I looked for the pressure at which GaInTe2 (I222) has a lattice parameter c of 8.3103 Å, within 0.0200 Å. The runs used r2SCAN in GPAW 26.7.0. Keep in mind that the settings are limited to 0, 1, 2, 3 and 4 GPa.

The first run, at 0 GPa, gave 8.4499 Å. We are too high at this point. It is known that pressure usually shortens the lattice parameters. That points to 1 GPa, which gives 8.3159 Å. This lies within the tolerance of the target. The search took two runs.